This report tracks a search among 16 films that contain silver for an electron affinity of 4.18 eV within 0.10 eV, using PBEsol in Quantum ESPRESSO, one candidate per run. Earlier calculations give the following band gap for the candidates:

| candidate | crystal structure | film | band gap (eV) |
|---|---|---|---|
| BaTiAg2Se4(010) | I222 | 3.7 Å | 1.45 |
| AgCl(110) | – | 10 Å, Ag at the surface | 0.79 |
| TaAgO3(11-20) | R-3c | 5.5 Å | 2.20 |
| BaHfAg2O4(010) | C2/m | 8.5 Å | 1.87 |
| Cs2NaAgCl4(001) | – | 11 Å, Na at the surface | 3.19 |
| AgPS3(010) | C2/m | 10.1 Å | 1.45 |
| Ga2CuAgO4(11-20) | P-6m2 | 6.0 Å | 0.54 |
| AgBiTeO(100) | P4/nmm | 4.1 Å | 0.43 |
| AgGaS2(110) | I-42d | 8.0 Å | 1.74 |
| AlAgO2(11-20) | P6_3/mmc | 5.8 Å | 1.55 |
| Ag2CO3(001) | P2_1/m | 14.8 Å | 0.77 |
| LaAgO2(11-20) | R-3m | 5.7 Å | 2.16 |
| InAgSeS(11-20) | R3m | 3.8 Å | 2.53 |
| InAgS2(110) | I-42d | 6.2 Å | 1.50 |
| GaAgO2(110) | I-42d | 7.2 Å | 0.73 |
| AgBiPI(11-20) | R3m | 4.1 Å | 0.71 |

The choice is guided by earlier results for films that contain silver: there, a larger band gap mostly means a smaller electron affinity. Run 1, InAgS2(110): 4.35 eV. Since the value is too high, we pick AgGaS2(110), whose band gap is larger at 1.74 eV. The result is 4.23 eV. That matches the target of 4.18 eV, so this crystal is the one sought. The search ends after two runs.